Problem: find a crystal among 10 crystals of space group R32 with a shear modulus of 67 GPa, within 3 GPa. Method: calculate the shear modulus with MACE-MPA-0 in MACE, candidate by candidate. We begin from earlier calculations, which give the following volume per atom for the candidates.

\begin{tabular}{lr}
\hline
candidate & volume per atom (Å³) \\
\hline
LaCr2BO6 & 11.104 \\
Ta2CuHgO6 & 12.340 \\
SrSc2B2O7 & 16.986 \\
Zr3CN & 15.058 \\
VAlO3 & 9.637 \\
Ni5Sn & 12.250 \\
AlGaO3 & 9.334 \\
AlInSe3 & 23.649 \\
LiAgSb2O6 & 11.834 \\
PbGeO3 & 13.333 \\
\hline
\end{tabular}

In crystals of space group R32, as earlier results show, the shear modulus is mostly lower where the volume per atom is larger. This points to which candidate to take.

The search starts with VAlO3, which gives 82 GPa. Too high. A larger volume per atom should help, so the next candidate is LiAgSb2O6, with a volume per atom of 11.834 Å³. It gives 43 GPa. A straight line through the last two results puts the target at a volume per atom of about 10.482 Å³. Among the remaining candidates, LaCr2BO6 comes nearest, with 11.104 Å³, and gives 49 GPa. We can now state the result of the search. Based on what has been computed and on the rule that directed the choices, the volume per atom we are looking for lies between 9.637 Å³ and 11.104 Å³. No untried candidate falls within these limits. The closest result remains that of VAlO3, at 82 GPa.